The task is to find the biaxial strain in the (001) plane at which the mean nearest-neighbour distance of ScTaPb2O6 (Pmm2) reaches 2.0951 Å, to within 0.0003 Å. Calculations with CHGNet 0.3.0 in the chgnet package are used to answer it. For this study, calculations are possible at -2, -1, 0, +1 and +2 % and at no other setting.

The initial run was made at 0 % and gave 2.0916 Å. With the current result too low, the search moves to +2 %, because stretching a crystal usually moves its atoms apart. The new value is 2.0957 Å. The target lies between the results at 0 % and +2 %, so the next run was at +1 %, between them. It gives 2.0940 Å. The search ends without a match. Settings +1 % and +2 % are adjacent and bracket the target of 2.0951 Å, yet both fall outside tolerance. +2 % comes closest with 2.0957 Å, and linear interpolation places the target at roughly +1.6 %.